At which pressure does HfAl2SnO6 (P4/mmm) attain a mean nearest-neighbour distance of 1.9813 Å within 0.0008 Å? I address this question with PBE in Quantum ESPRESSO 7.5. Calculations were feasible at 0, 2, 4 and 6 GPa and at no other setting.

I start at 0 GPa and obtain 1.9979 Å. At this point my result was too high. It is known that pressure usually brings the atoms closer together, so the next setting I chose was 2 GPa, and it yielded 1.9920 Å. The last two runs, joined by a straight line, put the target at roughly 5.6 GPa. At 6 GPa, the nearest available setting, I find 1.9809 Å. The result agrees with 1.9813 Å within the tolerance, which concluded the search. In total I made three runs.